Adjusting the biaxial strain in the (001) plane to obtain a chosen minimum direct gap for Na6ICl5 (Cmmm)

At which biaxial strain in the (001) plane does the minimum direct gap of Na6ICl5 (Cmmm) come to 4.71 eV, within 0.01 eV? This question is answered here with PBE calculations in SIESTA 5.4.2. All calculations were done on structures that had previously been relaxed with PBEsol. Only the settings 0, +0.5, +1 and +1.5 % were available for the runs.

At +1.5 %, the first calculation gives 4.65 eV. A value below the target was obtained in the first run, which used a setting at one end of the range. The search is therefore continued on the one remaining side, with +0.5 %. The result is 4.70 eV. Since this result lies within the tolerance, the search was complete after two runs.